## Crystals of space group P-62m: finding a crystal by its density

Among 15 crystals of space group P-62m, find one with a density of 2.7 g/cm³ to within 0.4 g/cm³. Each candidate needs its own PBEsol calculation in GPAW 26.7.0. For each candidate we already have the mean atomic mass:

| candidate | mean atomic mass (u) |
|---|---|
| Li18SbAs5 | 26 |
| HfRuB | 97 |
| NaS | 28 |
| NiRu2 | 87 |
| Ca3Ag3Sb2As | 85 |
| NiIrSi | 93 |
| FeRhSi | 62 |
| CoAuAs | 110 |
| Ru2Si | 77 |
| Mg5Zn | 31 |
| CaAs | 58 |
| HfRuP | 104 |
| NbCoB | 54 |
| Li5Mg | 10 |
| NbN | 53 |

Earlier results for crystals of space group P-62m show a pattern. Those with a higher mean atomic mass mostly have a higher density. This guides our choice.

Start with Li5Mg. The calculated density is 0.8 g/cm³. The result is below the target. We move to Li18SbAs5, with a higher mean atomic mass of 26 u. Its result is 2.6 g/cm³. That is the crystal we wanted. It took two runs.